At which volume per atom does the band gap of CsH (rock salt) reach 2.63 eV, within 0.01 eV? Calculations with r2SCAN in the unnamed plane-wave code are used to answer this question. Within this study, a crystal can be computed at 25.138, 28.512, 29.485, 30.457, 31.105, 31.753, 33.049, 33.373, 33.697, 34.345 and 35.641 Å³ only.

An initial run is made at 33.697 Å³, and it gives 2.72 eV. The result is too high. To learn which way the value moves, a second calculation is made at 30.457 Å³, which returns 2.61 eV. A linear estimate from the two most recent results points to roughly 31.05 Å³. The closest setting that can be used is 31.105 Å³, and it yields 2.63 eV. The result falls within the tolerance, which concludes the search.